Matching a wanted ionisation energy within a set of films with (110) faces

Which of 11 films with (110) faces has an ionisation energy of 5.226 eV, within 0.100 eV? The ionisation energy is calculated for one candidate at a time, with HSE06@PBE in GPAW. Before these calculations, the structures had been relaxed with r2SCAN. Earlier calculations report the band gap for all candidates. The values are collected in the following table.

| candidate | crystal structure | film | band gap (eV) |
|---|---|---|---|
| Na2PtH6(110) | Fm-3m | 5.1 Å | 5.1 |
| Al2AsP(110) | Pmn2_1 | 3.4 Å | 3.5 |
| CsTlICl(110) | P4mm | 13.7 Å | 3.7 |
| K2NaAlF6(110) | Fm-3m | 5.7 Å | 7.4 |
| ZnTe(110) | zinc blende | 4.4 Å | 3.2 |
| GaAs(110) | zinc blende | 16.0 Å | 1.5 |
| ZrO2(110) | I4_1/amd | 4.2 Å | 4.7 |
| ZnO(110) | P4_2/mnm | 13.7 Å | 2.7 |
| K2SiF6(110) | Fm-3m | 8.6 Å | 8.9 |
| NaLiSiH6(110) | F-43m | 5.0 Å | 3.2 |
| AlN(110) | zinc blende | 4.7 Å | 2.9 |

Among films with (110) faces, a larger band gap mostly goes with a higher ionisation energy. This follows from earlier results and guides the search.

ZnO(110) is the first candidate. It gives 7.372 eV. Too high. A crystal with a smaller band gap is next. GaAs(110) has 1.5 eV and gives 5.248 eV. The value fits the target within the tolerance. The search ends after two runs.